This search finds the biaxial strain in the (001) plane that brings the minimum direct gap of In2SiGeO7 (Cm) to 2.755 eV, with a tolerance of 0.020 eV. All runs were done with PBE+rVV10L in VASP. Before these calculations, all structures had been relaxed with PBEsol. For this question, the choice is limited to -3, -2, -1 and 0 %, since those are the only settings at which runs are possible.

We start at 0 %. This gives 2.575 eV.

We began at the edge of the range of settings, and the value fell short. The search can only continue on the remaining side, and the next candidate is −2 %, giving 2.797 eV.

Between −2 % and 0 % the value crosses the target, so we run at −1 % and get 2.692 eV.

No setting meets the tolerance. The target of 2.755 eV lies between the results for −2 % and −1 %, which are neighbours among the available settings, but neither is close enough. The closest is −2 %, at 2.797 eV. A straight line between the two results reaches the target at about −1.6 %.